A screen of crystals that contain nitrogen by transverse speed of sound

The question here is which of 11 crystals that contain nitrogen reaches a transverse speed of sound of 5.10 km/s, give or take 0.09 km/s. We calculated the transverse speed of sound one candidate at a time, using PET-MAD-S 1.6 in UPET 0.3.1.

We already have the mean atomic mass for all candidates. It is given in the following table.

| candidate | structure | mean atomic mass (u) |
|---|---|---|
| ZrMo3N4 | P-6m2 | 54 |
| ZrTaCN | P4/mmm | 75 |
| Zr3Hf3CN5 | P2/m | 74 |
| Sc3Al2N5 | C2/m | 26 |
| Hf3Ti2MoN6 | P-62m | 68 |
| TaN | rock salt | 97 |
| YSc4GaN6 | Cmmm | 35 |
| MgZn3Si4N8 | P1 | 28 |
| SiSn2N4 | P2_1/m | 46 |
| ZrBN2Cl | I-4m2 | 33 |
| TiNb2MoN4 | P-6m2 | 48 |

To pick candidates, we used a trend from earlier results for crystals that contain nitrogen. There, a higher mean atomic mass mostly comes with a lower transverse speed of sound.

The first candidate is ZrTaCN, and its transverse speed of sound comes out as 3.74 km/s. This is lower than we want, so we went to TiNb2MoN4, whose mean atomic mass of 48 u is lower. We get 5.09 km/s. Since this is within the tolerance of the target, we can stop here.